Out of 13 crystals that contain strontium, we look for one with a Young's modulus of 86.8 GPa, within 8.0 GPa, and compute the Young's modulus one candidate at a time with MACE-MPA-0 in MACE.

Earlier calculations already give the volume per atom of each candidate, so we list them here.

| candidate | structure | volume per atom (Å³) |
|---|---|---|
| Sr4LiMg | I422 | 43.2 |
| SrH2 | Pnma | 15.2 |
| SrCaCu2O4 | P4/mmm | 12.8 |
| BaSrLaRuO6 | R3 | 15.7 |
| SrSbNO2 | I4/mcm | 13.7 |
| BaSrCa2Sb2O | Imm2 | 30.0 |
| BaSrHfTiO6 | Pmmm | 13.6 |
| KSrTaNbO6 | F-43m | 13.4 |
| Sr2HfTiO6 | P4/mmm | 13.3 |
| Sr3HfSn2O9 | P4/mmm | 14.0 |
| Sr3BAsO3 | P6_3/mmc | 19.7 |
| BaSrHfTiO6 | P4_2/mmc | 13.6 |
| SrZr2SnO6 | Pmm2 | 15.0 |

Here the volume per atom helps us. For crystals that contain strontium, earlier results show that a larger volume per atom mostly means a lower Young's modulus, so we pick candidates accordingly.

Our first calculation, for Sr2HfTiO6, gives a Young's modulus of 252.8 GPa. Too high. We move to a larger volume per atom and take BaSrCa2Sb2O, whose volume per atom is 30.0 Å³. It gives 56.6 GPa. The result is below the target, so we go for a smaller volume per atom. With BaSrLaRuO6, at 15.7 Å³, we get 107.8 GPa. We take a linear estimate through the last two results: a volume per atom of about 21.6 Å³. The best match left is Sr3BAsO3, at 19.7 Å³, which gives 97.1 GPa. Look at what the four runs give us. Together with the search rule, they say the crystal we want has a volume per atom between 19.7 Å³ and 30.0 Å³, with 86.8 GPa as the aim. No candidate we have not tried yet lands in that range, so the search stops here. The nearest value belongs to Sr3BAsO3, at 97.1 GPa.